The aim is a lattice parameter c of 8.81 Å for Ba2Ag2SeC (P-6m2), with a tolerance of 0.01 Å. The required pressure is located by a series of PBE calculations in SIESTA. The settings considered here are restricted to 0, 0.5, 1 and 1.5 GPa.

The search is begun at 0 GPa, where 8.93 Å is found. It is known that pressure usually shortens the lattice parameters. With the current value too high, the calculation was therefore repeated at 0.5 GPa, which yielded 8.87 Å.

A straight line through the last two runs reaches the target at about 1.00 GPa. The nearest available setting, 1 GPa, gives 8.83 Å. The last step went in the right direction but not far enough, so 1.5 GPa is tried next. It gives 8.78 Å. The search therefore ends without a suitable setting. Although 8.81 Å is bracketed by the results for 1 GPa and 1.5 GPa, neither is close enough. 1 GPa comes nearest, giving 8.83 Å. By linear interpolation, the target would be reached at about 1.20 GPa.